At which biaxial strain in the (001) plane does the in-plane stress of Ga2In4Sb3P3 (Cm) reach 0.794 GPa, within 0.200 GPa? We answer this with LDA calculations in SIESTA. The accessible settings are restricted to -1.6, -0.8, +0.8 and +1.6 %.

The run at -0.8 % returns -0.800 GPa. The result so far is too low. Given that more stretching needs more tensile stress, +0.8 % is run next and yields 0.766 GPa. This meets the target of 0.794 GPa within tolerance, ending the search after two runs.